### A crystal with the wanted Young's modulus among crystals that contain yttrium

The target was a Young's modulus of 337.51 GPa, within 10.00 GPa. The candidates were 11 crystals that contain yttrium. I calculated one at a time, with PET-OMat-S in UPET.

Here is the formation energy of each candidate from earlier calculations.

```
candidate,structure,formation energy (eV/atom)
Y4InAgHg2,R-3m,-0.467
Y3TiN4,Cmmm,-1.681
YMgCdAu,F-43m,-0.551
Y3Sc4InN8,Pmmm,-1.551
SrY2Si2,P4mm,-0.274
GdYN2,P4/mmm,-1.714
YAl2InN4,P-42m,-0.960
LaYRe4Si2C2,Amm2,-0.460
Ca3Y3Sn2,Pmmm,-0.373
YPd3,Cu3Au type,-0.868
YSc4N5,Immm,-1.895
```

I chose by formation energy. In earlier results for crystals that contain yttrium, crystals with a higher formation energy mostly have a lower Young's modulus.

The first run was for Y3Sc4InN8. It gave a Young's modulus of 284.18 GPa. The value was too low, so the next candidate needed a lower formation energy. YSc4N5 has -1.895 eV/atom. Its result was 335.85 GPa. That matches 337.51 GPa within the tolerance. This is the one. It took two runs.